I want to find which of 11 crystals of space group P-4m2 has an elastic constant C44 of 55.06 GPa, within 3.00 GPa. I calculate the elastic constant C44 for one candidate at a time with r2SCAN in the unnamed plane-wave code.

I collected the mean nearest-neighbour distance of the candidates from earlier calculations:

| candidate | mean nearest-neighbour distance (Å) |
|---|---|
| Lu2O3 | 2.22 |
| GaBP2 | 2.11 |
| Si3Sn | 2.44 |
| AlBP2 | 2.12 |
| Ga3CuAs2Se2 | 2.43 |
| Al2PN | 2.06 |
| GaInP2 | 2.43 |
| LiGa3As2Se2 | 2.45 |
| Al3CuP2Te2 | 2.46 |
| InBP2 | 2.18 |
| Al3CuP2S2 | 2.32 |

Previous results for crystals of space group P-4m2 link a larger mean nearest-neighbour distance with a lower elastic constant C44 in most cases, and I choose the next candidate with that in mind.

First run: Ga3CuAs2Se2, with an elastic constant C44 of 49.23 GPa.

That falls short, so I went to a smaller mean nearest-neighbour distance with Al3CuP2S2 (2.32 Å): 55.35 GPa.

Good enough: this crystal meets the target, and it took two runs.